The question here is which of 10 sheets that contain iodine has a work function of 4.422 eV, within 0.040 eV. The work function was calculated with PBE in VASP 6.6.1, for one candidate at a time. Earlier calculations give the mean nearest-neighbour distance of every candidate. These values are collected in the table below.

\begin{tabular}{lr}
\hline
candidate & mean nearest-neighbour distance (Å) \\
\hline
YCI & 2.2590 \\
AlPd4RuI2 & 2.7273 \\
CoI2 & 2.7759 \\
Sr2CuI2O2 & 2.5885 \\
CoICl & 2.4500 \\
Fe2GePbI2 & 2.6702 \\
La2C2IBr & 2.3335 \\
Y2C2IBr & 2.2208 \\
AgHgI2 & 2.8499 \\
FeI2 & 2.8252 \\
\hline
\end{tabular}

In earlier results for sheets that contain iodine, the mean nearest-neighbour distance and the work function mostly rise together, so that a larger mean nearest-neighbour distance goes with a larger work function. We use this to pick candidates.

1. For the first candidate, CoICl, the calculation yields a work function of 4.967 eV.
2. Too high a value calls for a smaller mean nearest-neighbour distance. The next candidate is Y2C2IBr, at 2.2208 Å, and it gives 4.436 eV.

This crystal therefore meets the requirement, and no further candidates need to be calculated.